This section identifies which of 8 crystals of space group Fm-3m that contain oxygen has an elastic constant C44 of 98.7 GPa, within 4.0 GPa. We calculated candidates one by one with PET-MAD-S 1.6 in UPET. Earlier calculations give the mean nearest-neighbour distance of every candidate. These values are listed below.

```
candidate  mean nearest-neighbour distance (Å)
Ba2VGaO6                                 2.098
Ba2CaMoO6                                2.164
Ba2LaTaO6                                2.242
Ba2TaBiO6                                2.230
Sr2MgWO6                                 2.103
Ba2MgWO6                                 2.137
Sr2VAlO6                                 2.047
Ba2YTaO6                                 2.218
```

For crystals of space group Fm-3m that contain oxygen, earlier results show that the elastic constant C44 is mostly lower where the mean nearest-neighbour distance is larger. The search made use of this.

1. For Sr2VAlO6, the first candidate, the elastic constant C44 is 149.1 GPa.
2. The value is too high. The next candidate, Ba2MgWO6, has a larger mean nearest-neighbour distance of 2.137 Å and gives 98.3 GPa.

This crystal meets the target of 98.7 GPa, and the search ends.